**Screening crystals of space group C2/m that contain oxygen for a target effective electron mass**

The search covers 9 crystals of space group C2/m that contain oxygen, with the goal of an effective electron mass of 1.7 mₑ within 0.1 mₑ. One candidate at a time is calculated with r2SCAN, run in the unnamed plane-wave code. The table below gives the band gap of each candidate, taken from earlier calculations.

| candidate | band gap (eV) |
|---|---|
| ScAlGa2O6 | 2.5 |
| La2ScInO6 | 4.7 |
| La2ScGaO6 | 4.6 |
| ThZr2O6 | 5.0 |
| Y2ScAlO6 | 4.8 |
| Lu2ScAlO6 | 4.5 |
| ScAlIn2O6 | 2.2 |
| La2ScAlO6 | 4.5 |
| Pb2SO5 | 3.6 |

Earlier results for crystals of space group C2/m that contain oxygen show that those with a larger band gap mostly have a larger effective electron mass. This trend guides the choice of the next candidate. The first calculation, for Y2ScAlO6, yields an effective electron mass of 1.0 mₑ. As the result falls short of the target, we turn to a crystal with a larger band gap, namely ThZr2O6 (5.0 eV), which yields 1.7 mₑ. Its result matches the target of 1.7 mₑ within the tolerance, so the search stops after two runs with this crystal.